# Tuning the biaxial strain in the (0001) plane to reach a chosen strain normal to the plane for ZnBeTeSe (P3m1)

We wanted to find the biaxial strain in the (0001) plane at which the strain normal to the plane of ZnBeTeSe (P3m1) came to 0.72 %, within 0.20 %, and answered this with MACE-MPA-0 calculations in MACE. Only -3, -1.5, +1.5 and +3 % were open to calculation, so the answer had to be chosen from among these values.

We began at +1.5 % and obtained −0.76 %.

The result so far was too low. Since a crystal that is stretched in a plane usually gets thinner across it, the next run used −1.5 %, which gave 0.80 %.

The value was within the tolerance of the target, which ended the search.